**The bulk modulus of crystals that contain phosphorus and the search for a given value**

The question was which of 11 crystals that contain phosphorus has a bulk modulus of 25 GPa, within 4 GPa. The bulk modulus had to be calculated with PET-MAD-S 1.6 in UPET 0.3.1 for one candidate at a time. Earlier calculations provide the mean nearest-neighbour distance for all of the candidates, which I list here.

```
candidate           mean nearest-neighbour distance (Å)
Cs2AuPCl6 (P4/mmm)                               2.6781
AlB4As2P3 (R3m)                                  2.0343
Ga3AsPN (Imm2)                                   2.2119
Al3GaSbAs2P (Amm2)                               2.4477
K2Pb2SbP (P3m1)                                  3.0402
In3SbAsP (Imm2)                                  2.6457
Al3B2As3P2 (R3m)                                 2.1970
Al2BAsP2 (P3m1)                                  2.1901
Mg2PBr (P3m1)                                    2.5669
Ga2In4Sb3AsP2 (P1)                               2.5303
LuAuPF (R3m)                                     2.3634
```

To choose the next candidate, I relied on earlier results for crystals that contain phosphorus: those with a larger mean nearest-neighbour distance mostly show a lower bulk modulus.

Starting with Al3B2As3P2, I obtained a bulk modulus of 91 GPa. That is too high, so I took a crystal with a larger mean nearest-neighbour distance next: Cs2AuPCl6, with a mean nearest-neighbour distance of 2.6781 Å. It gave 28 GPa. This is the crystal I was looking for, so the search ends here.